### Searching lanthanum-doped crystals for one with the wanted maximum gap near the Fermi level

The question was which of these 11 lanthanum-doped crystals reaches a maximum gap near the Fermi level of 1.109 eV, give or take 0.100 eV. I worked through them one by one with PBE in the unnamed code.

For each candidate, the change in volume per atom is known from calculations done before:

```
candidate   crystal structure                      defect  change in volume (%)
HfO2                   P2_1/c  La-doped, cell of 24 atoms                   5.9
Ba3P4                    Fdd2  La-doped, cell of 28 atoms                  -2.1
Y2O3                    P-3m1  La-doped, cell of 45 atoms                   1.2
Ba2SrZr3O9             P4/mmm  La-doped, cell of 30 atoms                  -0.1
Mg2Zn3O5                 R-3m  La-doped, cell of 40 atoms                   6.6
KBa4Sb3O                 Fmmm  La-doped, cell of 36 atoms                  -1.4
BaSrIn2O5                  Cc  La-doped, cell of 36 atoms                  -0.3
Ba3NaRu2O9           P6_3/mmc  La-doped, cell of 30 atoms                  -2.4
Mg2ZnCdO4                  Cm  La-doped, cell of 32 atoms                   4.3
ScTaO4                   C2/c  La-doped, cell of 24 atoms                   5.9
MgZn3O4                    Cm  La-doped, cell of 32 atoms                   5.2
```

From what we already know about lanthanum-doped crystals, a larger maximum gap near the Fermi level usually comes with a larger change in volume per atom. That guided the next pick.

For La-doped HfO2, my first calculation, I got 4.189 eV. Too high. Next I took La-doped KBa4Sb3O, whose change in volume per atom is smaller (-1.4 %), and got 0.705 eV. Following a straight line through the last two results, the target lies at a change in volume per atom of about -0.6 %. The nearest crystal left is La-doped BaSrIn2O5 (-0.3 %), and its result was 1.051 eV. That makes this the crystal I was after, matching 1.109 eV closely enough.